Calculations with PBEsol in the unnamed plane-wave code, made for one candidate at a time, are used to identify which of 13 gallium vacancies has a defect formation energy of 8.95 eV, within 0.30 eV.

Values of the outward shift of the neighbours, taken from earlier calculations, are shown for every candidate in the table.

```
candidate,crystal structure,defect,mean outward shift of neighbours (Å)
AlGaO3,Cm,"Ga vacancy (6-fold site), cell of 29 atoms",0.191
CaGa2O4,spinel,"Ga vacancy, cell of 27 atoms",0.283
Al2Ga2Sb3As,R3m,"Ga vacancy (next to 4 Sb), cell of 31 atoms",-0.329
ZnGa2O4,spinel,"Ga vacancy, cell of 27 atoms",0.173
Ga3AlN4,P3m1,"Ga vacancy (site 2 of 3), cell of 31 atoms",0.186
AlGa2N3,Imm2,"Ga vacancy, cell of 29 atoms",0.185
Ba2GaSnP,P2_1/m,"Ga vacancy, cell of 29 atoms",-1.936
AlGa2InSb4,Pmm2,"Ga vacancy (site 2 of 2), −1.6% biaxial strain in the (001) plane, cell of 31 atoms",-0.397
AlGa4As4P,Cm,"Ga vacancy (site 4 of 4), cell of 29 atoms",-0.214
Ga2Ag2Te3S,C2,"Ga vacancy, cell of 31 atoms",-0.226
GaIn5SbAs5,P3m1,"Ga vacancy, cell of 47 atoms",-0.147
AlGa3O6,R3,"Ga vacancy (site 3 of 3), cell of 39 atoms",0.150
Sc3Ga2InN6,Cm,"Ga vacancy (site 2 of 2), cell of 23 atoms",0.141
```

Among gallium vacancies, a larger outward shift of the neighbours has mostly gone with a higher defect formation energy in earlier results. The choice of candidate follows this. The search starts with the Ga vacancy in Ga2Ag2Te3S, whose defect formation energy is found to be 2.43 eV. Too low a result leads to the Ga vacancy in CaGa2O4, a candidate with a larger outward shift of the neighbours (0.283 Å). The calculation gives 8.96 eV. In total two runs were needed to find the crystal that was looked for.